The task here is to find, among 9 crystals that contain gallium, a crystal whose refractive index at 193 nm is 3.27 within 0.02. Each candidate is calculated in turn with HSE06 in VASP. As a starting point, earlier calculations supply the minimum direct gap of each candidate, summarised below.

```
candidate          minimum direct gap (eV)
Mg2GaAgS4 (I-42m)                    3.354
La2AlGaO6 (R-3)                      6.005
GaN (zinc blende)                    3.057
GaAs (wurtzite)                      1.341
AlGaAg2Se4 (I-4)                     1.893
AlGaAu2Se4 (I-4)                     0.762
Li2AlGaSe4 (I-4)                     3.625
AlGaCu2Se4 (I-4)                     1.817
ScGa3N4 (P-43m)                      3.740
```

Earlier results for crystals that contain gallium show that those with a larger minimum direct gap mostly have a higher refractive index at 193 nm. We use this to guide the choice among the candidates.

The first candidate is AlGaAu2Se4. Its refractive index at 193 nm is 2.36. We are below the target, so a crystal with a larger minimum direct gap comes next. For ScGa3N4, with 3.740 eV, the value is 3.28. This crystal therefore meets the target of 3.27 within the tolerance, and the search ends after two runs.